To determine the strain along [111] under uniaxial stress that gives ScIn3 (Cu3Au type) a density of 7.390 g/cm³ (within 0.005 g/cm³), I performed calculations with PBEsol in Quantum ESPRESSO 7.5. The available data are limited to the settings -3.6, -2.4, -1.2 and 0 %.

At 0 %, the starting point, the result is 7.321 g/cm³. It is known that stretching a crystal usually lowers its density. With the current value too low, this points me towards -2.4 %, where the result is 7.393 g/cm³. This meets the target of 7.390 g/cm³ within the tolerance, which concludes the search.